**Finding the share of In replaced by Al at which Ga2In6Te3Se5 (Pm) reaches a set mean nearest-neighbour distance**

Problem: at which share of In replaced by Al does the mean nearest-neighbour distance of Ga2In6Te3Se5 (Pm) reach 2.515 Å, within 0.002 Å? Calculations with PBE+D3(BJ) in GPAW answer this. At settings other than 0, 16.7, 66.7, 83.3 and 100 %, no runs are possible.

Starting at 16.7 %, the result is 2.619 Å. That is too high, and one run alone does not show which way to go, so a second run is made at 83.3 %. It gives 2.510 Å. The runs at 16.7 % and 83.3 % bracket the target. A run at 66.7 %, between them, gives 2.516 Å. That result is close enough to the target of 2.515 Å, and the search stops after three runs. For exactly 2.515 Å, interpolation between the runs suggests about 69.5 %.